Which of the 12 crystals that contain magnesium reaches a formation energy of -1.50 eV/atom, within 0.06 eV/atom? The candidates are calculated in turn with PBEsol, using GPAW.

The table below lists the mean nearest-neighbour distance of every candidate, taken from earlier calculations.

| candidate | mean nearest-neighbour distance (Å) |
|---|---|
| Mg6Te5Se (P31m) | 2.70 |
| Mg4As2Se (P-6m2) | 2.54 |
| Mg3Cd (Cu3Au type) | 3.11 |
| MgZnSe2 (P6_3mc) | 2.47 |
| MgSiN2 (I-42d) | 1.84 |
| Mg3Sb2P4 (P-43m) | 2.63 |
| MgZn2O3 (R3) | 1.97 |
| Y4MgP4O (P-43m) | 2.29 |
| MgZnSeS (I2_12_12_1) | 2.40 |
| MgAgHgSn (F-43m) | 3.02 |
| Mg3Te2Se (P3m1) | 2.67 |
| Mg2AsI (R3m) | 2.61 |

The choice is guided by earlier results for crystals that contain magnesium, which show that those with a larger mean nearest-neighbour distance mostly have a higher formation energy.

1. We begin with MgZnSeS, which gives -1.02 eV/atom.
2. Since the value lies above the target, MgZn2O3 follows, with its smaller mean nearest-neighbour distance of 1.97 Å. It yields -1.86 eV/atom.
3. According to a straight line through the last two points, the target lies at a mean nearest-neighbour distance of about 2.15 Å. The remaining candidate closest to this is Y4MgP4O (2.29 Å), giving -1.49 eV/atom.

The result falls within the tolerance, and the search among the crystals stops here after three runs.